# Screening crystals that contain phosphorus for a target effective electron mass

Which of 9 crystals that contain phosphorus has an effective electron mass of 0.263 mₑ, to within 0.010 mₑ? We calculate the effective electron mass for one candidate at a time, using r2SCAN in the unnamed plane-wave code.

The table below lists the band gap of each candidate, taken from earlier calculations.

| candidate | structure | band gap (eV) |
|---|---|---|
| Ba3Na3BiP2 | P-6 | 0.9 |
| Mg3P2 | Ia-3 | 2.0 |
| Al2Ga2Sb3P | Cmm2 | 0.5 |
| Li3PS4 | Pmn2_1 | 3.2 |
| Zn3Si2GeP6 | C2 | 0.9 |
| B6PN5 | Cm | 1.7 |
| B6PN5 | P31m | 4.0 |
| GaIn6P7 | R3m | 0.9 |
| K4CdP2 | R-3m | 1.2 |

We can use earlier results for crystals that contain phosphorus here: those with a larger band gap mostly have a larger effective electron mass, so this guides the choice. First, Li3PS4: the calculation gives 0.853 mₑ. The result is above the target, so the next candidate should have a smaller band gap. We choose Ba3Na3BiP2, with 0.9 eV, and get 0.267 mₑ. That is close enough to the target of 0.263 mₑ, so the search ends with this crystal.